Calculations with PBE, run in GPAW, were used to find the pressure that brings the lattice parameter a of Hg2BiCl (R3m) to 4.9652 Å, allowing a deviation of 0.0030 Å. For this question the available runs cover 0, 0.5, 1 and 1.5 GPa only.

At 0.5 GPa, the starting point, the calculation yields 4.9416 Å.

Given that pressure usually shortens the lattice parameters, a result that is too low calls for a move toward 0 GPa. The run there gives 4.9665 Å. The result lies within the allowed deviation from the target, so the search ends after two runs.